This section looks for a crystal among 12 crystals that contain scandium whose band gap is 0.529 eV, within 0.100 eV. Candidates are calculated one after another with LDA in CP2K. Each candidate's mean nearest-neighbour distance comes from earlier calculations and is shown in the following table.

```
candidate   structure  mean nearest-neighbour distance (Å)
ScIn3O6            Cm                               2.0585
Sc4GeO8          C2/m                               1.9443
ScInN2         Pmc2_1                               2.0897
Sc3GaIn2N6       P3m1                               2.0557
Sc4CCl4O         P2/m                               2.3481
Sc2GaInN4        Fmmm                               2.1762
YSc5N6          P-3m1                               2.2409
Y2Sc2InN5        C2/m                               2.2641
ScN          P4_2/mnm                               2.0680
Y2ScAlO6        P-6m2                               1.9872
Y2ScAlO6          R-3                               1.9613
Sc2Ge2Te5         R3m                               2.7999
```

The choice of candidates follows a pattern seen in earlier results for crystals that contain scandium: a larger mean nearest-neighbour distance mostly comes with a smaller band gap. A first calculation for ScN yields a band gap of 1.886 eV. The result exceeds the target. Moving to a larger mean nearest-neighbour distance, the next candidate is Y2Sc2InN5 (2.2641 Å), which gives 0.591 eV. With this result, the search has found its crystal.